Here the task is to pick, out of 15 crystals of space group P3m1 that contain silver, one whose elastic constant C11 is 220 GPa, within 10 GPa. Each candidate is run separately with PET-OMat-S in UPET. Based on earlier calculations, the candidates have the following formation energy:

```
candidate,formation energy (eV/atom)
AgPd2Sn2,-0.37
AgRhIr2,0.15
InAgAu4Sn6,-0.11
Co5Ag6Au,0.25
AgGaS2,-0.37
ScAgS2,-1.22
AgAuPdSn,0.03
In2Cu3Ag,0.19
CuAgRu,0.33
InNi3AgBi,0.10
CoCuAg,0.28
InAgAu3,-0.08
InAgAu2Sn,-0.11
Co5Ni4Ag,0.11
InCuAgPd,0.00
```

To pick the next candidate, it helps that earlier results for crystals of space group P3m1 that contain silver show the elastic constant C11 mostly rising with the formation energy: a higher formation energy tends to mean a higher elastic constant C11.

First up is InAgAu4Sn6, which gives 69 GPa.

To bring the value up, CuAgRu is next, as its formation energy is higher (0.33 eV/atom). The result is 290 GPa.

Based on a straight line through the previous two results, a formation energy of about 0.19 eV/atom should do it. That makes In2Cu3Ag (0.19 eV/atom) the best choice left, and it gives 99 GPa.

From a linear estimate, the target should be near a formation energy of 0.28 eV/atom. Among the remaining crystals, CoCuAg (0.28 eV/atom) is closest and gives 214 GPa.

This crystal matches 220 GPa within tolerance, which ends the search.